Candidates from a set of 8 crystals of space group C2/m are calculated in turn, with PBEsol in VASP 6.6.1, until one has a mean nearest-neighbour distance within 0.0300 Å of 1.9537 Å. Listed below is the mean atomic mass, already available, for each candidate.

```
candidate	mean atomic mass (u)
In3Cu5O4	61
Ta3CN2	97
NaLi2Y3S6	41
LiNiO2	24
CdHg4Te3Se2	146
Mg3Te2S	60
Hf2Ge3O10	49
Mg3SiGe2N6	28
```

In earlier results for crystals of space group C2/m, the mean atomic mass and the mean nearest-neighbour distance mostly rise together: a higher mean atomic mass comes with a larger mean nearest-neighbour distance. The search uses this. For the first candidate, Ta3CN2, the calculated mean nearest-neighbour distance is 2.1705 Å. To bring the value down, a candidate with a lower mean atomic mass is taken: Mg3Te2S, at 60 u. The result is 2.7630 Å. Contrary to the expected tendency, Mg3Te2S lies further from the target than before. The mean atomic mass alone does not decide the outcome, and the search goes on. A value above the target calls for a lower mean atomic mass. The choice is LiNiO2, whose mean atomic mass is 24 u, and its result is 1.9431 Å. The target was 1.9537 Å. This crystal meets it within the tolerance, so the search stops here.